**Matching a wanted maximum zone-centre phonon frequency without LO shift across crystals that contain antimony**

Which of 14 crystals that contain antimony has a maximum zone-centre phonon frequency without LO shift of 179 cm⁻¹, within 20 cm⁻¹? We calculate the maximum zone-centre phonon frequency without LO shift for one candidate at a time, with PET-OMAD-S in UPET. For all candidates the mean atomic mass is known in advance. Here it is:

| candidate | mean atomic mass (u) |
|---|---|
| PtSb2 (Pa-3) | 146 |
| ReSb4 (P-1) | 135 |
| YNiSb (half-Heusler) | 90 |
| InSbAsP (Pmm2) | 86 |
| AlGa3SbN3 (Pmm2) | 50 |
| GaInSbP3 (P3m1) | 67 |
| In2BSb3 (I-4m2) | 101 |
| InBSbP (R3m) | 70 |
| In6SbP5 (Cm) | 80 |
| Ga3In3Sb5As (Cm) | 103 |
| Ga5InSb2As4 (Pm) | 84 |
| AlInSbN (P3m1) | 69 |
| Al4SbAs3 (P3m1) | 57 |
| KLi2Sb (Heusler) | 44 |

For crystals that contain antimony, earlier results link the two properties: when the mean atomic mass is higher, the maximum zone-centre phonon frequency without LO shift is mostly lower. We choose candidates with this in mind. We start with Al4SbAs3. The result is 358 cm⁻¹. The result lies above the target. The next candidate needs a higher mean atomic mass. We take InSbAsP (86 u) and get 180 cm⁻¹. So this crystal is the one we want. The search ends.